**Searching crystals that contain nitrogen for a given effective electron mass**

The task in this entry is to find, among 9 crystals that contain nitrogen, one whose effective electron mass is 0.337 mₑ within 0.010 mₑ. Each candidate is calculated separately with MS2 in VASP 6.6.1. Before these calculations I relaxed the crystal structures with a different method, PBE.

The minimum direct gap of each candidate is known from earlier calculations and is listed below.

| candidate | structure | minimum direct gap (eV) |
|---|---|---|
| YAl7N8 | P3m1 | 2.882 |
| Y2InN3 | Immm | 1.749 |
| Ga3InN4 | Pm | 0.810 |
| Al7GaN8 | P3m1 | 3.551 |
| Al7InN8 | P3m1 | 1.484 |
| AlGa4N5 | I-4m2 | 1.981 |
| ScAlIn2N4 | P4mm | 0.938 |
| ScGaInN3 | P3m1 | 0.879 |
| Al7BN8 | P3m1 | 4.304 |

Among crystals that contain nitrogen, a larger minimum direct gap has mostly gone with a larger effective electron mass in earlier results. I let this guide which candidate to try.

AlGa4N5 comes first and gives 0.171 mₑ. That is too low, so I turn to a crystal with a larger minimum direct gap: Al7GaN8, whose minimum direct gap is 3.551 eV. It gives 0.309 mₑ. Since the result lies below the target, I choose a candidate with a larger minimum direct gap. It is Al7BN8 (4.304 eV), and the result is 0.330 mₑ. This run settles the question. Al7BN8 has a value of 0.330 mₑ.